### Setting the density of Sc2O3 (R-3c) by variation of share of Sc replaced by Ga

For Sc2O3 (R-3c), the share of Sc replaced by Ga is sought at which the density equals 4.471 g/cm³ to within 0.100 g/cm³. The density is calculated with PBEsol using VASP. It should be recorded that runs were possible at 0, 25, 50, 75 and 100 % and at no other settings.

Starting at 50 %, the calculation yielded 5.088 g/cm³. As the value is too high and the direction is not yet known, a second point was calculated at 25 %. The result was 4.494 g/cm³. The result agrees with the target of 4.471 g/cm³ within the tolerance, so no further runs are needed. The search took two runs.